Adjusting biaxial strain in the (001) plane to set the in-plane stress of Si4Sn (I-4m2)

The question was at which biaxial strain in the (001) plane the in-plane stress of Si4Sn (I-4m2) reached -2.37 GPa, within 0.30 GPa. It was answered with r2SCAN calculations in VASP. Runs were available for -2, -1, +1 and +2 %, and only for these.

At +1 %, the starting point, the result was 1.46 GPa. It is known that more stretching needs more tensile stress. With the value too high, -1 % was chosen next and gave -1.56 GPa. The straight line through the last two points crossed the target at about -1.5 %. At -2 %, the nearest setting, the result was -3.23 GPa. Neither -2 % nor -1 % gave a result within the tolerance, although the target of -2.37 GPa lay between their results and no available setting lay between them. The closest result was -1.56 GPa, for -1 %. A straight line between the two results reached the target at about -1.5 %.